We search 9 crystals of space group P-6m2 that contain arsenic for one with a volume per atom of 17.777 Å³ within 0.400 Å³, calculating the volume per atom with LDA in CP2K 2026.2 for one candidate at a time.

Each candidate's mean atomic mass, known in advance, appears in the table below.

| candidate | mean atomic mass (u) |
|---|---|
| GaBAs2 | 58 |
| BAs | 43 |
| B3AsN2 | 23 |
| Ni2AsP | 56 |
| Mn2BiAs | 98 |
| Mn2AsP | 54 |
| VAsSe4 | 74 |
| Cd4As2Se | 97 |
| Mn2AsN | 50 |

In earlier results for crystals of space group P-6m2 that contain arsenic, the volume per atom is mostly larger where the mean atomic mass is higher. This guides which candidate we examine next. The search begins with B3AsN2, which yields 11.862 Å³. This is too low, so we turn to a crystal with a higher mean atomic mass: BAs, with 43 u, gives 17.580 Å³. With this result, the search finds the crystal that matches the target of 17.777 Å³.